### Setting the volume per atom of Mg2Si (antifluorite): a search over pressure

Search over pressure for Mg2Si (antifluorite). Goal: volume per atom 19.77 Å³ ± 0.09 Å³. Each run uses r2SCAN in VASP. The available settings are limited to 0, 1.5, 3, 4.5 and 6 GPa.

The search begins at 6 GPa, with a result of 19.38 Å³. The result so far is too low, and pressure lowers the volume per atom. This points to 4.5 GPa, which gives 19.75 Å³. The result lies within tolerance. Total: two runs.